The task is to find the pressure at which NaCNO (R3m) has an elastic constant C11 of 55 GPa, to within 2 GPa. The calculations use PBEsol in VASP 6.6.1. The available settings are 0, 2, 4 and 8 GPa, and no others can be used for a run.

At 0 GPa, the starting point, the result is 35 GPa. The first run used a setting at one end of the range, and its value came out too low. That leaves only settings on one side, so the next run uses 2 GPa, which gives 46 GPa. The linear estimate from the two latest results is about 3.6 GPa. The closest setting to that is 4 GPa, which gives 55 GPa. This matches the target of 55 GPa within the tolerance, so the search stops after three runs.